# Searching among films that contain lithium for a prescribed work function

Among 8 films that contain lithium, we look for one whose work function comes to 8.035 eV within 0.090 eV, calculating the work function with PBE in VASP for one candidate after another. The mean nearest-neighbour distance of each candidate is already known from earlier calculations and is listed in the following table.

| candidate | crystal structure | film | mean nearest-neighbour distance (Å) |
|---|---|---|---|
| LiAuO(100) | I4/mmm | 9.2 Å | 1.985 |
| Li2AgP(0001) | P6_3/mmc | 11.5 Å | 2.522 |
| LiPb(110) | CsCl type | 9.9 Å | 3.067 |
| Li2ZnAu2Sn(10-10) | – | 8 Å, Zn at the surface | 2.760 |
| LiHg3(0001) | P6_3/mmc | 7.2 Å | 3.125 |
| LiFeO2(001) | I4_1/amd | 8.4 Å | 2.011 |
| Li2Au3Sn(010) | C2/m | 8.4 Å | 2.759 |
| LiFeF4(100) | Cmmm | 9.7 Å | 1.884 |

Earlier results for films that contain lithium show that those with a larger mean nearest-neighbour distance mostly have a smaller work function. This guides the choice among the candidates.

1. A first calculation, for Li2ZnAu2Sn(10-10), gives 4.415 eV.
2. The value is below the target, and the next candidate is therefore LiFeF4(100), whose mean nearest-neighbour distance of 1.884 Å is smaller. Its result is 8.035 eV.

This meets the target 8.035 eV within the tolerance, and the search among the crystals concludes after two runs.